The formation energy of crystals that contain zirconium and a search for a set value

There are 9 crystals that contain zirconium to choose from. We want one with a formation energy of −0.96 eV/atom, give or take 0.10 eV/atom. We calculate one candidate at a time with PBEsol in VASP 6.6.1. We already have the volume per atom for each candidate from earlier calculations. Here they are.

```
candidate,structure,volume per atom (Å³)
ZrGeSnC,Pmm2,20.60
ZrNi,CsCl type,15.87
ZrTiO4,Pmmm,11.60
ZrAlAg,Imma,17.78
BaLa2Zr,P-6m2,33.28
BaZrGa2O6,P4/mmm,11.25
ZrMoC,I4_1md,14.44
ZrRuSi2,Pmc2_1,15.55
ZrCo2Si2,I4/mmm,13.15
```

Among crystals that contain zirconium, a larger volume per atom mostly goes with a higher formation energy. This is known from earlier results. It guided my choice.

For ZrRuSi2, the first candidate, we get −0.61 eV/atom. Since the result is too high, we look for a smaller volume per atom. ZrCo2Si2 has 13.15 Å³. Its result is −0.89 eV/atom. This is within the tolerance of the target. So this is the crystal we were looking for.